At what strain along [001] under uniaxial stress does the volume per atom of Zr4HfN5 (I4/m) come to 11.618 Å³, within 0.006 Å³? To find out, calculations were run with PBEsol in Quantum ESPRESSO 7.5. Calculations are available only at the settings -1.5, -1, -0.5 and 0 %.

The initial run is made at −0.5 % and gives 11.662 Å³. The value so far is too high. Since stretching a crystal usually gives it more volume, the next run used −1.5 %, which gave 11.579 Å³. The last two results, joined by a straight line, point to about −1.03 %. Since the nearest available setting is −1 %, the next run is made there. It gives 11.620 Å³. This meets the target of 11.618 Å³ within the tolerance, and the search concludes after three runs.